The effective hole mass of 9 crystals of space group P3m1 is calculated one candidate after another with r2SCAN+rVV10 in VASP, until one is within 0.1 mₑ of 2.0 mₑ.

For each candidate, the minimum direct gap is already known from earlier calculations and is shown in the table.

| candidate | minimum direct gap (eV) |
|---|---|
| W2MoTe6 | 0.994 |
| ScGeBi3Se7 | 0.919 |
| ZnPbS2 | 1.689 |
| GeBi3SbSe7 | 0.502 |
| GeBiSb3Se7 | 0.314 |
| LaScO3 | 4.194 |
| Al2SbAs | 0.748 |
| ZnPbTeSe | 1.579 |
| Hf3SeS5 | 1.711 |

Earlier results for crystals of space group P3m1 show that those with a larger minimum direct gap mostly have a larger effective hole mass. This was used to guide the choice.

For the first candidate, ScGeBi3Se7, the result is 0.5 mₑ.

Because the result is too low, LaScO3 is calculated next, as its minimum direct gap of 4.194 eV is larger. It gives 2.0 mₑ.

This crystal is therefore the one that was looked for.